Which biaxial strain in the (010) plane gives Al4Ga3As5P2 (Cm) a density of 4.22 g/cm³, within 0.01 g/cm³? To find out, we ran PBEsol calculations in VASP at several settings. The calculations are restricted to the following settings: -3, -2, -1 and 0 %.

The first run, at 0 %, gives 4.05 g/cm³. Because stretching a crystal usually lowers its density, a result that is too low tells us which side of the range to try next. We therefore choose -1 % and obtain 4.11 g/cm³. Based on a linear estimate through the last two runs, the target should lie at about -2.8 %. At -3 %, the nearest available setting, the result is 4.22 g/cm³. This is within the tolerance, and the search ends with three runs in total.